At which biaxial strain in the (100) plane does the density of Ge2Sb2Te5 (Cm) come to 6.04 g/cm³, within 0.02 g/cm³? Calculations with PBEsol in SIESTA are used to answer this. Runs can be performed at 0, +1.2, +2.4 and +3.6 %, and at no other setting.

Starting at 0 %, the calculation returns 6.16 g/cm³. It is known that stretching a crystal usually lowers its density. As the value was too high, the search moved to +2.4 %, and the result was 5.93 g/cm³. A straight line through the last two runs reaches the target at about +1.3 %. The nearest available setting is +1.2 %, which gives 6.03 g/cm³. The result agrees with the target of 6.04 g/cm³ within the tolerance, so no further runs were made.